# Ni2Pd (Immm): finding the share of Ni replaced by Pt that gives a wanted distance to the site's neighbours

At what share of Ni replaced by Pt does the distance to the site's neighbours of Ni2Pd (Immm) reach 2.6263 Å, within 0.0020 Å? Calculations with EAM in LAMMPS 22 Jul 2025 were used to find out. Bear in mind that we can only look at 0, 5.56, 10 and 25 %, since those are the settings for which runs can be done here.

A first calculation at 25 % yields 2.6317 Å.

The first run sat at one end of the available settings and its value came out too high. That leaves only the settings on one side, so the next run uses 10 %, which gives 2.6265 Å. This is within the tolerance of the target, so the search stops here after two runs.